For TiGa (P4/mmm), the aim is to locate the strain along [001] under uniaxial stress at which the maximum zone-centre phonon frequency without LO shift equals 263.77 cm⁻¹ within 1.00 cm⁻¹. The runs below were done with r2SCAN in GPAW. Calculations for this entry are available only at -2.4, -1.2, 0, +1.2 and +2.4 %.

At 0 %, the starting point, the calculation yields 269.49 cm⁻¹.

The result is above what is sought. To learn which way the setting should change, a second calculation is done at +2.4 %, which gives 257.87 cm⁻¹.

By a linear estimate from the last two runs, the target should lie near +1.2 %. Using the closest available setting, +1.2 %, gives 263.77 cm⁻¹.

This meets the target of 263.77 cm⁻¹ within the tolerance, and the search is complete.